### Mean nearest-neighbour distance of CdS (zinc blende) as a function of biaxial strain in the (111) plane

The mean nearest-neighbour distance of CdS (zinc blende) depends on the biaxial strain in the (111) plane. The setting at which it reaches 2.552 Å, within 0.001 Å, is located here by calculations with r2SCAN in VASP 6.6.1. Only the settings 0, +1, +2 and +3 % are accessible to calculation.

The first run, at 0 %, gives 2.548 Å. The value obtained so far is too low. Since stretching a crystal usually moves its atoms apart, the next run is made at +1 %, which gives 2.553 Å. This result agrees with the target of 2.552 Å within the tolerance, and the search ends after two runs. Exactly 2.552 Å would, on interpolation between the runs, correspond to a setting of about +0.80 %.